For Si3Ge3N8 (R3), the biaxial strain in the (0001) plane giving a band gap of 4.70 eV, within 0.01 eV, was sought. The runs used HSE06@PBE in GPAW. The calculations used structures previously relaxed with PBEsol. Runs were available for -3.6, -2.4, -1.2 and 0 %, and only for these.

The run at -1.2 % came first and yielded 4.59 eV.

Since the result was too low and a single run gave no direction, a second run followed at 0 %. The result was 4.44 eV.

A linear estimate from the last two runs put the target at about -2.1 %. The run was made at -2.4 %, the closest setting available, and gave 4.68 eV.

The last step went the right way but not far enough, so -3.6 %, further on, was run next. It gave 4.70 eV.

Since this met the target within the tolerance, the search was complete after four runs.